Among 13 crystals of space group P2_1 that contain sulfur, we look for a density of 7.99 g/cm³, to within 0.20 g/cm³, running PET-OMat-S in UPET for one candidate after another.

For guidance, the known mean atomic mass of each candidate appears in the following table.

```
candidate,mean atomic mass (u)
Ru2Sb2TeS,100.89
CoAuAs2S2,78.31
Pd2TeS3,72.77
Co2SbAsS2,63.11
Na5InSe2S2,45.18
Na5YSe2S2,42.59
LiAgGeS3,47.27
Ni2AsPS2,47.90
Ni2TeCS2,53.52
Na5AlSe2S2,36.40
Ba2SnPbS4,91.10
Fe2SbAsS2,62.08
Co2GeSeS2,55.60
```

Earlier results for crystals of space group P2_1 that contain sulfur show that those with a higher mean atomic mass mostly have a higher density. This guides the choice.

For Na5InSe2S2, the first candidate, the density is 2.92 g/cm³. That is too low, so a crystal with a higher mean atomic mass is next: Ru2Sb2TeS, whose mean atomic mass is 100.89 u. It gives 8.07 g/cm³. With a result matching 7.99 g/cm³, this crystal is the one looked for. It took two runs.